This search asks which of 9 crystals of space group P-43m reaches a maximum zone-centre phonon frequency without LO shift of 583 cm⁻¹, within 10 cm⁻¹. The maximum zone-centre phonon frequency without LO shift is computed for a single candidate at each step, with PBE in VASP 6.6.1. The table below lists the bulk modulus for every candidate, taken from earlier calculations.

| candidate | bulk modulus (GPa) |
|---|---|
| ZnCd3Se4 | 48 |
| Al3InP4 | 77 |
| Al4As3P | 71 |
| Al4PN3 | 149 |
| Y3BePS4 | 75 |
| Al3InAs4 | 62 |
| Si3Ge5 | 71 |
| Mg4TiN4 | 127 |
| Al3InN4 | 173 |

Earlier results give us a hint for crystals of space group P-43m. Those whose bulk modulus is higher mostly have a maximum zone-centre phonon frequency without LO shift that is higher, so we pick candidates with that in mind.

First up is ZnCd3Se4. Its maximum zone-centre phonon frequency without LO shift is 180 cm⁻¹.

Too low. We move to Al4PN3, whose bulk modulus is higher at 149 GPa, and get 578 cm⁻¹.

That lies close enough to 583 cm⁻¹, so this is the crystal the search was meant to find.